Matching a wanted mean nearest-neighbour distance within a set of crystals of space group Imm2

Which of 11 crystals of space group Imm2 has a mean nearest-neighbour distance of 2.662 Å, within 0.010 Å? The mean nearest-neighbour distance is calculated for one candidate at a time, with PET-OMAD-S+D3(BJ) in UPET 0.3.1.

The following table lists the candidates with their mean atomic mass, known beforehand.

```
candidate,mean atomic mass (u)
YScInN3,48.45
Al2GaAs3,58.08
Ga5As3P2,63.53
Cd3Se2S,87.87
Al4GaSb5,78.65
ZnHg2Te3,141.56
AlGaInAs3,72.72
GaIn2AsN2,67.05
Al6GaAs6P,50.87
ZrHfGa2P4F2,57.11
In3As2P,87.55
```

For crystals of space group Imm2, earlier results link the mean atomic mass and the mean nearest-neighbour distance. A higher mean atomic mass mostly means a larger mean nearest-neighbour distance. The choice of candidates follows this rule.

For ZrHfGa2P4F2, the first candidate, the calculated mean nearest-neighbour distance is 2.306 Å.

This is too low, so the next candidate has a higher mean atomic mass: Cd3Se2S, with 87.87 u. It gives 2.534 Å.

Too low. A crystal with a higher mean atomic mass is next. ZnHg2Te3 has 141.56 u and gives 2.661 Å.

This crystal meets the target. The search took three runs.